### A crystal with a chosen mean nearest-neighbour distance, picked from crystals of space group P3m1

Among 9 crystals of space group P3m1, which one has a mean nearest-neighbour distance of 2.80 Å, within 0.02 Å? PBE calculations in VASP are run for one candidate at a time. Candidates and their known mean atomic mass:

```
candidate   mean atomic mass (u)
TaGeC2                     69.40
AlCuIr                     94.25
Co3PdPt2                  112.23
Zr2CN                      52.12
GaInAsP                    72.61
Li3Ag3AsP                  56.29
HfSi2GeO8                  36.27
In2Au6PdBi                172.69
Al2BAs3                    48.26
```

For crystals of space group P3m1, mean atomic mass and mean nearest-neighbour distance mostly rise together: a higher mean atomic mass, a larger mean nearest-neighbour distance. This guides which candidate comes next.

1. First candidate: Al2BAs3, with 2.29 Å.
2. Below the target. A higher mean atomic mass is needed, so Co3PdPt2 comes next, with 112.23 u. Its result is 2.57 Å.
3. A straight line through the last two points meets the target near a mean atomic mass of 164.78 u. Among those left, In2Au6PdBi is nearest with 172.69 u. Its result is 2.80 Å.

This crystal meets the target. Done.